To find which of 12 crystals that contain gallium reaches a band gap of 2.597 eV within 0.100 eV, the candidates are calculated in turn with MS2 in VASP 6.6.1. Before these calculations, the structures had been relaxed with a different method, PBEsol. For all candidates, the mean atomic mass is available before the search begins. The values are as follows.

<table>
<tr><th>candidate</th><th>structure</th><th>mean atomic mass (u)</th></tr>
<tr><td>Y2GaInO6</td><td>P-6m2</td><td>46</td></tr>
<tr><td>AlGaInP3</td><td>P3m1</td><td>51</td></tr>
<tr><td>ScGaN2</td><td>R-3m</td><td>36</td></tr>
<tr><td>ScAlGa2O6</td><td>R3</td><td>31</td></tr>
<tr><td>AlGa4BN6</td><td>P3m1</td><td>33</td></tr>
<tr><td>Y2GaIn2N5</td><td>R-3m</td><td>55</td></tr>
<tr><td>Al2GaInP4</td><td>R3m</td><td>45</td></tr>
<tr><td>GaPd2Sb</td><td>Pmn2_1</td><td>101</td></tr>
<tr><td>GaInN2</td><td>P-4m2</td><td>53</td></tr>
<tr><td>AlGa2BN4</td><td>Pm</td><td>29</td></tr>
<tr><td>Al2GaSb2As</td><td>P3m1</td><td>74</td></tr>
<tr><td>Ga3InSb2As2</td><td>Pm</td><td>90</td></tr>
</table>

The choice of candidates is guided by earlier results for crystals that contain gallium: there, a higher mean atomic mass mostly comes with a smaller band gap.

The first crystal to be calculated is AlGa2BN4, and the result is 2.732 eV. Since the value is too high, a candidate with a higher mean atomic mass is chosen next. This is ScAlGa2O6, whose mean atomic mass is 31 u, and its result is 4.255 eV. The value for ScAlGa2O6 went in the wrong direction, despite what the mean atomic mass suggested. The mean atomic mass alone does not fix the result, so the search carries on. Since the value is too high, a candidate with a higher mean atomic mass is chosen next. This is Y2GaIn2N5, whose mean atomic mass is 55 u, and its result is 1.389 eV. From the last two points, a straight line predicts a mean atomic mass of roughly 45 u. The nearest remaining crystal is Al2GaInP4, with 45 u. It yields 1.459 eV. Because the value is too low, the search turns to AlGa4BN6, which has a lower mean atomic mass (33 u). The calculation gives 2.555 eV. With this result inside the tolerance, the crystal is identified, and the workflow stops after five runs.